Si3GeO8 (Immm): locating a target density as a function of pressure

The pressure at which the density of Si3GeO8 (Immm) reaches 4.636 g/cm³, within 0.006 g/cm³, is determined from rigid-ion Morse calculations performed with LAMMPS. No settings other than 0, 2, 4, 6 and 8 GPa were available for the calculations.

An initial run at 0 GPa yields 4.573 g/cm³.

Because pressure raises the density and the current value was too low, 4 GPa was chosen for the next run, giving 4.635 g/cm³. With this value, the target of 4.636 g/cm³ is reached within the tolerance after two runs, and the search was stopped.